This workflow looks for the share of Ru replaced by Co that brings the lattice parameter a of AlRu (CsCl type) to 2.974 Å, allowing a deviation of 0.008 Å, and answers the question with PET-OMAD-S calculations in UPET 0.3.1. The available settings are 0, 25, 50, 75 and 100 %, and runs at any other setting are not possible.

The initial run is made at 25 % and returns 2.942 Å. Because the result is too low and one run cannot tell which way to go, 50 % is tried as a second setting, giving 2.906 Å.

Following a straight line through the previous two runs, the target should lie near 3 %. The nearest setting that can be used is 0 %, and it yields 2.974 Å. With this, the target of 2.974 Å is met within the tolerance, and no further runs are needed.